Among 14 crystals of space group Cm, the search is for a crystal with a band gap of 0.598 eV, within 0.100 eV, and the candidates are taken one by one and calculated with PBE using Quantum ESPRESSO.

The table below gives the formation energy of the candidates, taken from earlier calculations.

| candidate | formation energy (eV/atom) |
|---|---|
| LuScAlGaO6 | -2.893 |
| Be3HgS4 | -0.712 |
| ZrHfGe2O8 | -2.445 |
| Al5AsP3N | -0.615 |
| Zn2HgO3 | -0.970 |
| AlIn4AuAs5P | -0.161 |
| Al2Ga3InAs6 | -0.362 |
| YAl2Ga2N5 | -0.710 |
| MnFeAs2O6 | -1.217 |
| TiCrCN | -0.766 |
| Si7Ge4Sn3 | 0.090 |
| GeSn5O6 | -1.224 |
| Nb3W3C5 | -0.282 |
| Lu4S3O3 | -2.679 |

Previous results for crystals of space group Cm suggest an opposing trend: where the formation energy is higher, the band gap is mostly smaller, and the search draws on this.

1. Starting with Zn2HgO3, the calculation gives a band gap of 0.000 eV.
2. With the value too low, the next choice is MnFeAs2O6, which has a lower formation energy of -1.217 eV/atom and gives 0.000 eV.
3. Because the value is below the target, GeSn5O6 is tried next, since its formation energy of -1.224 eV/atom is lower. It returns 0.612 eV.

The search therefore ends with this crystal, which matches the target of 0.598 eV after three runs.